The question is which of 13 crystals that contain gold has a density of 8.948 g/cm³, within 0.400 g/cm³. We calculate the density with MS-PBEl in VASP 6.6.1, one candidate at a time. Below is the mean atomic mass of each candidate, which is available before any of the new calculations.

| candidate | structure | mean atomic mass (u) |
|---|---|---|
| AuSn4 | Ccce | 134 |
| Sr2CuAuO4 | C2/m | 62 |
| CuAu3 | Pmm2 | 164 |
| Au5Sn | R32 | 184 |
| AuSi4 | Ccce | 62 |
| NbAu2 | P6/mmm | 162 |
| In7Au4Sn | P-43m | 143 |
| NaSr2AuO4 | P4/mmm | 57 |
| Sr2LiAuO4 | P4/mmm | 55 |
| GaAuSe2 | I-42d | 106 |
| YAuO2 | P6_3/mmc | 79 |
| In7Au4Sb | P-43m | 143 |
| LaAuO3 | cubic perovskite | 77 |

A useful guide comes from earlier results for crystals that contain gold: where the mean atomic mass is higher, the density is mostly higher as well.

The first candidate is NaSr2AuO4, and its density comes out as 6.236 g/cm³. The result is below the target, which points to a crystal with a higher mean atomic mass. Next is YAuO2 (79 u), giving 7.867 g/cm³. A straight line through the last two results puts the target at a mean atomic mass of about 94 u. Of the remaining candidates, GaAuSe2 (106 u) comes nearest, and it gives 7.124 g/cm³. The result for GaAuSe2 moved away from the target, against the rule of thumb, so the mean atomic mass is not all that counts. Since the value is too low, we picked In7Au4Sn, which has a higher mean atomic mass of 143 u. The result is 10.036 g/cm³. Drawing a straight line through the last two results, we expect the target at a mean atomic mass of roughly 129 u. AuSn4, with 134 u, is the nearest remaining candidate and gives 8.866 g/cm³. This is within the tolerance, so this crystal is the one sought.